## Adjusting the biaxial strain in the (001) plane to set the minimum direct gap of Ba2ZnSb2 (Ibam)

For Ba2ZnSb2 (Ibam), the question is which biaxial strain in the (001) plane brings the minimum direct gap to 0.489 eV, within 0.006 eV. Runs with PBEsol in VASP 6.6.1 settle it. For this question the available settings are -1, -0.5, 0, +0.5 and +1 %, and the answer must be drawn from among them.

A first calculation at 0 % yields 0.429 eV. This is too low, and a single run does not tell us in which direction to move, so a second run is made at −0.5 %. It gives 0.397 eV.

A straight line through the last two runs reaches the target at about +0.94 %. The nearest setting available is +1 %, which gives 0.491 eV. That is within the tolerance, and the search stops here.